Finding the pressure that gives Ni2AsI (R3m) the wanted lattice parameter a

For Ni2AsI (R3m), the task is to tune the pressure until the lattice parameter a is 3.6767 Å to within 0.0010 Å. The calculations were done with r2SCAN+rVV10 in VASP. For reference, the setup only allows runs at 0, 0.5, 1 and 1.5 GPa.

At 0 GPa, the first calculation comes out at 3.6909 Å. As the value is too high and pressure usually shortens the lattice parameters, the search shifts to 0.5 GPa. That run gave 3.6840 Å.

Going by a straight line through the previous two points, the target should be near 1.03 GPa. At 1 GPa, the nearest setting on offer, the result is 3.6772 Å. Good enough, as it's inside the tolerance, and the search ends there.

Here is the complete set of runs in the order they were made:

| pressure (GPa) | a (Å) |
|---|---|
| 0 | 3.6909 |
| 0.5 | 3.6840 |
| 1 | 3.6772 |